I looked for one of 14 crystals of space group P4/mmm with a density of 3.109 g/cm³ within 0.200 g/cm³, calculating the candidates one by one with PBE in VASP 6.6.1. For guidance, the table below gives the known mean atomic mass of each candidate.

```
candidate    mean atomic mass (u)
NaLiICl                     48.07
CoRh                        80.92
ZrGe2SnO6                   45.12
CoMoSi4                     44.54
TiNbCo2                     64.66
La2CrFeO6                   48.17
TiZnBi2O6                   62.72
Li2Mg3As2Te                 45.53
FeNiO2                      36.63
MgSn3Pb2S6                  82.27
NbCu                        78.23
Ba2TiTaO6                   59.95
AlIn3                       92.86
GaH2F                       22.68
```

For crystals of space group P4/mmm, previous results suggest that where the mean atomic mass is higher, the density is mostly higher too. I let that guide the search. The first candidate was CoRh, with a density of 10.617 g/cm³. Being above the target, this pointed towards a lower mean atomic mass, so I took GaH2F next, with a mean atomic mass of 22.68 u, and got 3.202 g/cm³. This crystal fits the target, so no further candidates needed checking.